The task was to set the number of layers so that ZrS2 (CdI2 type) had an ionisation energy of 6.245 eV, within 0.007 eV. Calculations with PBE in VASP answered it. Before these calculations, the structures were relaxed with PBE+D3(BJ). The answer had to come from runs at 1, 2, 3 and 5 layers. Those were the only settings allowed.

The first run was at 2 layers. It gave 6.358 eV. The value lay above the target. One run could not tell us which way to move. At 1 layer, we got 6.380 eV. We had gone the wrong way. We turned back and ran at 3 layers. It gave 6.350 eV. That moved toward the target, but too little. We went further, to 5 layers. It gave 6.244 eV. This was within the tolerance. The search stopped.